The aim is to find the biaxial strain in the (110) plane at which SnO2 (rutile) has a band gap of 0.622 eV, to within 0.020 eV. Each run uses LDA in GPAW 26.7.0. Prior to the calculations, each structure was relaxed using r2SCAN. Only the settings -0.75, 0, +0.75 and +1.5 % can be computed.

Starting at 0 %, the calculation returns 0.918 eV.

The value is above the target, but the direction of change is not yet known. At +0.75 %, a second run gives 0.772 eV.

A straight line through the last two runs reaches the target at about +1.52 %. The nearest available setting is +1.5 %, which gives 0.627 eV.

The target was 0.622 eV. This result is within the tolerance, so no further run is needed.

Below, the same runs appear in tabular form, earliest first.

| strain (%) | band gap (eV) |
|---|---|
| 0 | 0.918 |
| 0.75 | 0.772 |
| 1.5 | 0.627 |